For MgPb7S8 (P2/m), the goal is a band gap of 0.39 eV, with a tolerance of 0.02 eV. The setting to vary is the biaxial strain in the (100) plane, and each run is an HSE06 calculation in VASP. Before these calculations, the crystal structures were relaxed with PBEsol. The available runs cover -3, -2, -1 and 0 % and nothing in between.

At 0 %, the first calculation yields 0.64 eV. An extreme setting was tried first, and the result was too high. The settings on the far side of it do not exist, so the search turns to -1 %. This run gives 0.53 eV. Treating the change between the last two runs as linear, we expect the target near -2.3 %. The run at -2 %, the nearest available, gives 0.40 eV. This result falls inside the tolerance, and the search stops here.